Calculations with LDA in CP2K were used to establish at which strain along [11-20] under uniaxial stress the density of Te (P3_121) comes to 6.599 g/cm³, with a tolerance of 0.004 g/cm³. The runs are restricted to the settings -1.5, -0.75, 0, +0.75 and +1.5 %.

An initial calculation at +1.5 % resulted in 6.555 g/cm³.

It is known that stretching a crystal usually lowers its density. Because the current value is too low, +0.75 % was chosen next, and it yielded 6.577 g/cm³.

From a straight line through the last two points, the target is expected at approximately 0.00 %, so the nearest available setting, 0 %, was used next, giving 6.599 g/cm³.

With this result inside the tolerance, the search was concluded after three runs.